### Screening crystals that contain tellurium by their effective electron mass

We have 13 crystals that contain tellurium. We want one with an effective electron mass of 0.48 mₑ, give or take 0.02 mₑ. Each candidate is calculated separately with r2SCAN+D4 in the unnamed plane-wave code. Earlier calculations give the band gap of each candidate. The table below lists these values.

```
candidate           band gap (eV)
TeH8C13 (P2/c)                2.3
In2TeSe (R3m)                 0.6
Zn2AlCuTe4 (I-42m)            1.7
LaBiTeO2 (I4mm)               1.2
AlGaTeS2 (Cc)                 2.4
AlAgSiTe2Se2 (C2)             2.0
Cs6TeSF2 (Fm-3m)              2.6
Bi3SbTe3Se3 (R3m)             0.5
Al2TeSe (P-6m2)               1.3
Al4TeSe2S (P3m1)              1.1
Sb2Te3 (R-3m)                 0.3
Bi8TeSe3O8 (C2/m)             0.6
In6Te2SeS3 (Cm)               0.8
```

For crystals that contain tellurium, a larger band gap mostly goes with a larger effective electron mass. Earlier results show this. It helps us pick the next candidate.

Our first choice is Bi3SbTe3Se3. For it we obtain 0.19 mₑ.

The value lies below the target. The next candidate should have a larger band gap. Bi8TeSe3O8 has 0.6 eV, and it gives 0.18 mₑ.

The result for Bi8TeSe3O8 is a surprise. It lies further from the target, although the band gap suggested otherwise. The band gap is not the only factor. The search continues. Since the value is too low, we choose In6Te2SeS3, whose band gap is larger at 0.8 eV. The result is 0.15 mₑ.

With In6Te2SeS3, we got further from the target. The rule of thumb did not work here. Other things besides the band gap matter. The search goes on. With the value too low, the next choice is Al4TeSe2S, whose band gap of 1.1 eV is larger. The calculation gives 0.48 mₑ.

That is a match. The crystal meets the target of 0.48 mₑ, and the search ends after four runs.